Search over number of layers for a specified band gap of SnPbO2 (P4/nmm)

At what number of layers does SnPbO2 (P4/nmm) have a band gap of 1.6 eV, within 0.1 eV? This is determined by calculation, using PBE+D3(BJ) in Quantum ESPRESSO 7.5. Runs are limited to 1, 2, 3 and 4 layers, and no intermediate settings are available.

At 4 layers the result is 0.8 eV. The first result, taken at the end of the range, falls short of the target. That leaves settings on one side only, and 2 layers is tried next, giving 1.7 eV. That lies within tolerance, and no further runs are needed.